Which of 10 crystals of space group Cm has a mean nearest-neighbour distance of 2.1717 Å, within 0.0300 Å? We calculate the mean nearest-neighbour distance for one candidate at a time, with PET-OMat-S in UPET 0.3.1.

The mean atomic mass needs no new calculation. The table shows it for each candidate.

\begin{tabular}{lr}
\hline
candidate & mean atomic mass (u) \\
\hline
GaInP2 & 61.6 \\
CdPbS2 & 95.9 \\
Hg2SeS & 128.1 \\
AlIn4SbAs5P & 84.5 \\
HfNbC & 94.5 \\
SnPb2Te2S & 136.7 \\
Sn4Te2SeS5 & 80.8 \\
Al8Si3C3 & 24.0 \\
Al3Ga2As3N2 & 47.3 \\
GaIn3P4 & 67.3 \\
\hline
\end{tabular}

The choice follows a trend from earlier results for crystals of space group Cm: a higher mean atomic mass mostly comes with a larger mean nearest-neighbour distance.

The first candidate is HfNbC. Its mean nearest-neighbour distance comes out as 2.2238 Å. Too high. AlIn4SbAs5P has a lower mean atomic mass, 84.5 u. Its result is 2.5967 Å. Here the guide does not hold. AlIn4SbAs5P moves away from the target, so the mean atomic mass is not the whole story. We go on. We need a lower value, so we move to a lower mean atomic mass. Al8Si3C3 has 24.0 u and gives 2.1522 Å. This crystal fits the target of 2.1717 Å. We end the search here.